Runs with PBE in VASP determine at which biaxial strain in the (100) plane the volume per atom of CsHSO4 (P2_1/c) comes to 17.40 Å³, within 0.01 Å³. Results can be obtained for -1.5, -1, -0.5 and 0 %, but not for intermediate or other settings.

A first run at -0.5 % gives 17.48 Å³. Because stretching a crystal usually gives it more volume, a value that is too high points to the next setting, -1 %. It gives 17.39 Å³. The result meets the target of 17.40 Å³ within tolerance, so the search stops here, after two runs.